**Exercise: adjusting the biaxial strain in the (001) plane to set the volume per atom of GaP (zinc blende)**

We look for the biaxial strain in the (001) plane that brings the volume per atom of GaP (zinc blende) to 21.05 Å³, with a tolerance of 0.02 Å³, using PET-OMat-S calculations in UPET. The set of available settings is limited to 0, +0.5, +1 and +1.5 %.

At +0.5 %, the first calculation gives 20.98 Å³. At this stage the value is too low. We know that stretching a crystal usually gives it more volume, so we move to +1 % and obtain 21.10 Å³. Between +0.5 % and +1 % the result passes through 21.05 Å³, but neither setting gives a value within the tolerance. The nearer one is +1 %, with 21.10 Å³. On a straight line between the two results, the target would sit at approximately +0.79 %.